Question: which of 11 vanadium-doped crystals has a maximum gap near the Fermi level of 3.14 eV, within 0.04 eV? The maximum gap near the Fermi level is calculated for one candidate at a time with PBE+D3(BJ) in the unnamed code.

For each candidate, the distance to the site's neighbours is already known from earlier calculations:

```
candidate  crystal structure                                                               defect  mean distance to neighbours (Å)
W2Se3S                  P3m1                                            V-doped, cell of 24 atoms                             2.42
AsPO4                   Pnma                                            V-doped, cell of 48 atoms                             1.72
W2SeS3                  P3m1    V-doped, +1% biaxial strain in the (0001) plane, cell of 24 atoms                             2.37
WTeSe                 P6_3mc  V-doped, −1.5% biaxial strain in the (0001) plane, cell of 24 atoms                             2.57
WMo3Se3S5                 Pm                                            V-doped, cell of 24 atoms                             2.38
W2Mo2SeS7                 Cm                                            V-doped, cell of 24 atoms                             2.35
MoSeS                  P-6m2                                            V-doped, cell of 24 atoms                             2.36
HfTiCl8                   P2                                            V-doped, cell of 40 atoms                             2.34
W4Te3S5                   Cm                                            V-doped, cell of 24 atoms                             2.42
W3MoS8                  Imm2                                            V-doped, cell of 24 atoms                             2.35
CrO3                    Ama2                                            V-doped, cell of 32 atoms                             1.73
```

Guided by earlier results for vanadium-doped crystals, where a larger distance to the site's neighbours mostly came with a smaller maximum gap near the Fermi level, the search picks candidates accordingly.

1. Run 1: V-doped HfTiCl8, with 1.22 eV.
2. Too low. Moving to a smaller distance to the site's neighbours, the next candidate is V-doped AsPO4 (1.72 Å), which gives 3.16 eV.

That matches the target of 3.14 eV, and the search ends after two runs.